Goal: among 12 crystals of space group Imm2, one with a formation energy of −2.77 eV/atom, within 0.08 eV/atom. I run PBEsol in VASP on the candidates one after the other. Listing the volume per atom of each candidate, taken from calculations done before:

```
candidate     volume per atom (Å³)
Au2SnS3                      23.14
AlGaIn2O6                    15.76
MgSc2SnO6                    11.89
HfTiNb2Si8                   14.79
Ga7As2P3N2                   17.91
Li2GeSe3                     23.17
Al3In2As3P2                  23.81
Al2Ga3Sb5                    28.90
Sb2As2Te4SeS                 26.22
SnPb2TeS2                    27.66
Ta3Nb2Si3C2                  14.31
TiMoP2                       14.36
```

Earlier results for crystals of space group Imm2 show that those with a larger volume per atom mostly have a higher formation energy. I use this to choose the next candidate. I started with Li2GeSe3 and got −0.75 eV/atom. Too high. I moved to MgSc2SnO6, whose volume per atom is smaller (11.89 Å³), and got −2.75 eV/atom. Good enough: this crystal meets the target, and it took two runs.